# On the strain along [001] under uniaxial stress required for a given minimum direct gap of Sc3InN4 (C2/m)

The question considered here is which strain along [001] under uniaxial stress gives Sc3InN4 (C2/m) a minimum direct gap of 1.00 eV, to within 0.01 eV. It is answered with PBE calculations carried out in VASP. The set of settings at which calculations were possible is limited to -1.5, -0.75, 0, +0.75 and +1.5 %.

At 0 %, the initial run yields 0.98 eV. As the value is too low and the direction of change is not yet known, a further calculation is performed at -1.5 %. It gives 1.02 eV. A straight line through the last two results reaches the target at about -0.75 %. The nearest available setting is -0.75 %, which gives 1.00 eV. The target is thus reached within the tolerance, and the search ends here.